## Search among crystals of space group P4_12_12 for a wanted volume per atom

Using VASP with PBE, the volume per atom was computed candidate by candidate to find which of 11 crystals of space group P4_12_12 comes to 24.671 Å³ within 0.700 Å³.

For each candidate, the known mean atomic mass is given in the following table.

| candidate | mean atomic mass (u) |
|---|---|
| Fe3Re2C | 92.0 |
| SiO2 | 20.0 |
| BaPt2Te3 | 151.7 |
| FeAsP | 53.9 |
| GeO2 | 34.9 |
| BaPt2Se3 | 127.4 |
| Fe3Os2C | 93.3 |
| BaPt2S3 | 103.9 |
| LiAlO2 | 16.5 |
| CO2 | 14.7 |
| SnF2 | 52.2 |

For crystals of space group P4_12_12, earlier results indicate that the volume per atom is mostly larger where the mean atomic mass is higher. This relation was used to choose candidates. Calculation starts with CO2, which gives 7.832 Å³. Since the value is below the target, the next choice is BaPt2S3, whose mean atomic mass is higher at 103.9 u. The result is 24.480 Å³. Hence this crystal is the one being looked for, and no further candidates need to be examined.